# Matching a target lattice parameter c of CuSn (NiAs type) through adjustment of the share of Cu replaced by Ag

This section seeks the share of Cu replaced by Ag for which CuSn (NiAs type) attains a lattice parameter c of 5.5316 Å, allowing a deviation of 0.0300 Å. The lattice parameter c is calculated with PBEsol using the unnamed code. Runs were possible at 0, 33.3, 66.7, 83.3 and 100 % only, and the discussion below is confined to these settings.

The first calculation, at 0 %, gives 4.9826 Å. The value obtained at the extreme setting used first is too low. This leaves only the settings on one side to be examined, beginning with 66.7 %, for which the calculation gives 5.3340 Å.

The last step moved the value in the right direction but not far enough. The next calculation is therefore made further on, at 100 %, and gives 5.5424 Å. The result agrees with the target of 5.5316 Å to within the tolerance, so no further runs are required.